Which pressure gives LiW2O4 (spinel) a volume per atom of 10.072 Å³, to a tolerance of 0.020 Å³? Runs with PBEsol in VASP settle the question. Only the settings 0, 3, 6 and 9 GPa may be used for the runs.

The first calculation, at 0 GPa, yields 10.211 Å³.

The last value was too high, and pressure lowers the volume per atom. Accordingly, 3 GPa is tried next and yields 10.058 Å³.

That result lies within the tolerance, and the search is complete.

The runs, interpolated, put exactly 10.072 Å³ at a setting of about 2.73 GPa.